**Finding the biaxial strain in the (0001) plane that sets the volume per atom of AlP (wurtzite)**

At what biaxial strain in the (0001) plane does the volume per atom of AlP (wurtzite) reach 20.841 Å³, to within 0.060 Å³? We answer this with calculations using PBEsol in Quantum ESPRESSO 7.5. Only the settings -1, 0, +1 and +2 % can be computed. Intermediate values are not available.

Starting at −1 %, the result is 20.132 Å³.

It is known that stretching a crystal usually gives it more volume. With the present result too low, that points us towards +1 %, and the calculation there gives 20.732 Å³.

The direction was correct but the distance too small, so +2 % comes next, giving 21.038 Å³.

The neighbouring settings +1 % and +2 % give results on either side of the target of 20.841 Å³, and neither is within the tolerance. Of the two, +1 % comes closer, with 20.732 Å³. If the result varied linearly between them, the target would be reached at about +1.4 %.